At what biaxial strain in the (001) plane does the band gap of MgF2 (rutile) come to 6.778 eV (within 0.010 eV)? To find out, we ran PBEsol calculations in Quantum ESPRESSO. Before these calculations, all structures were relaxed with PBE. Only a fixed set of settings is available for runs, namely -2, -1, 0, +1 and +2 %.

Starting at 0 %, we get 6.733 eV.
The value is too low, but one run does not show the direction. We try +1 % next and get 6.663 eV.
The last two runs, joined by a straight line, point to about -0.6 %. So we take -1 %, the closest available setting, which gives 6.802 eV.
This search finishes without a setting inside the tolerance. The closest result is 6.802 eV, from -1 %. The target of 6.778 eV falls between the results of the neighbouring settings -1 % and 0 %, and a straight-line estimate places it near -0.7 %.